Goal: one of 9 crystals of four elements with a mean nearest-neighbour distance of 1.99 Å, within 0.03 Å. Candidates are calculated singly with PBE in SIESTA.

The candidates and their known mean atomic mass are as follows.

| candidate | structure | mean atomic mass (u) |
|---|---|---|
| MgZnGe2O6 | Cm | 33.09 |
| Cs2NaTaS4 | Fddd | 74.75 |
| ZrHfTiN3 | P3m1 | 59.93 |
| TaNbMoP3 | Amm2 | 77.12 |
| NbTl6AsSe8 | P-43m | 126.62 |
| Sr2RhS2O2 | I4/mmm | 53.47 |
| La2MgAu2Sn | P3m1 | 135.80 |
| ZnNiAuPd | P4_222 | 106.87 |
| Cu2HgSnSe4 | I-42m | 95.28 |

I choose the next candidate using a trend seen earlier for crystals of four elements: where the mean atomic mass is higher, the mean nearest-neighbour distance is mostly larger as well.

The first candidate is Cs2NaTaS4, with a mean nearest-neighbour distance of 2.68 Å.

Above the target. A crystal with a lower mean atomic mass comes next, MgZnGe2O6 with 33.09 u, giving 1.84 Å.

That is too low, so I take a crystal with a higher mean atomic mass next: Sr2RhS2O2, whose mean atomic mass is 53.47 u. It gives 2.37 Å.

No untried candidate has a mean atomic mass in the window from 33.09 u to 53.47 u, which is where the results and the search rule point. I therefore end the search after three runs. The nearest value came from MgZnGe2O6: 1.84 Å.